# A target effective hole mass among crystals of space group Imm2 that contain phosphorus

Question: which of 13 crystals of space group Imm2 that contain phosphorus has an effective hole mass of 0.144 mₑ, within 0.008 mₑ? The effective hole mass is calculated with r2SCAN in the unnamed code, one candidate at a time.

Earlier calculations give the band gap of each candidate:

```
candidate,band gap (eV)
In5As3P2,0.395
Ga2In3P5,1.318
In5As2P3,0.568
Ga3SbAsP,0.683
TiSnP2N6,1.214
AlGaInP3,1.833
Ga5As2P3,1.641
Al5As4P,1.769
Ga2In3As2P3,0.791
In5AsP4,0.790
Al3As2P,1.789
AlGa2AsP2,1.818
Ga2BP3,1.040
```

Among crystals of space group Imm2 that contain phosphorus, those whose band gap is larger have mostly shown a larger effective hole mass in earlier results. The search uses this as a guide.

The search starts with Al5As4P, which gives 0.289 mₑ.

The result is too high. Next comes Ga2In3P5, whose band gap is smaller (1.318 eV). It gives 0.204 mₑ.

From the last two results, a straight line points to a band gap near 1.000 eV. Ga2BP3 is nearest among those left, with 1.040 eV, and gives 0.244 mₑ.

Against the rule of thumb, Ga2BP3 lands further from the target. The band gap alone does not decide the result, and the search continues. To come down, the next choice is In5AsP4, whose band gap of 0.790 eV is smaller. It gives 0.151 mₑ.

With this result the search has found its crystal, after four runs.